For Pd (fcc), the biaxial strain in the (001) plane is sought that brings the Drude plasma energy to 7.287 eV, within 0.010 eV, using r2SCAN calculations in the unnamed plane-wave code. Only the settings -3, -2, -1 and 0 % can be computed.

The first run, at -2 %, gives 7.472 eV. This is too high, and a single run does not show which way to go. A second run at -3 % gives 7.511 eV. That moved away from the target, so the search turns to -1 % on the other side, which gives 7.359 eV. A straight line through the two latest results meets the target near -0.1 %, so the next run uses 0 % and gives 7.288 eV. This is within the tolerance, so the search ends.